The 10 crystals of space group Pn-3m that contain oxygen are searched for a lattice parameter a of 5.0734 Å, within 0.0300 Å, by calculating one candidate at a time with PBEsol in SIESTA 5.4.2.

The mean atomic mass of each candidate is already known:

| candidate | mean atomic mass (u) |
|---|---|
| Bi2O3 | 93 |
| Au2O | 137 |
| In2O | 82 |
| Ag2O | 77 |
| Li2O | 10 |
| Na2O | 21 |
| Cu2O | 48 |
| Ag2O3 | 53 |
| Cu2O3 | 35 |
| Hg2O | 139 |

For crystals of space group Pn-3m that contain oxygen, earlier results link a higher mean atomic mass mostly to a larger lattice parameter a. The search uses this to choose candidates.

Ag2O3 comes first and gives 5.0234 Å. Too low, hence a higher mean atomic mass. Ag2O, at 77 u, gives 4.7296 Å. Contrary to the rule of thumb, the value for Ag2O departs from the target. Other factors than mean atomic mass matter, and the search goes on. To bring the value up, Bi2O3 with a higher mean atomic mass (93 u) is calculated next: 5.5666 Å. The last two results, joined by a straight line, reach the target at a mean atomic mass of about 84 u. Of the remaining crystals, In2O with 82 u is closest. It gives 5.0581 Å. This crystal meets the target 5.0734 Å within the tolerance and ends the search after four runs.